The task is to locate the pressure for which the density of states near the Fermi level of Na3In (I4/mmm) equals 0.55 states/eV per atom, with a tolerance of 0.01 states/eV per atom. All runs use PBEsol in Quantum ESPRESSO. Runs can be carried out at 0, 2, 4 and 6 GPa, and at no other settings.

A first calculation is made at 2 GPa and gives 0.51 states/eV per atom. Too low a value after one run leaves the direction open, so 4 GPa is tried next and gives 0.48 states/eV per atom. The last two runs, joined by a straight line, point to roughly -0.7 GPa. Since 0 GPa is the nearest setting available, it is calculated next and gives 0.55 states/eV per atom. That value is acceptable, and the search is complete.